**Which thickness of a film with (100) faces gives AlGaO3 (C2/m) the wanted band gap**

At which thickness of a film with (100) faces does the band gap of AlGaO3 (C2/m) reach 2.55 eV, within 0.02 eV? We answer this with PBE calculations in VASP. Only the settings 5.2, 10.4, 15.7 and 20.9 Å are available for runs.

A first run at 5.2 Å returns 2.29 eV. The opening run at the extreme setting falls short of the target. This leaves settings on one side only, and 10.4 Å comes next, with a result of 2.56 eV. The target of 2.55 eV is met within the tolerance, so no further run is needed.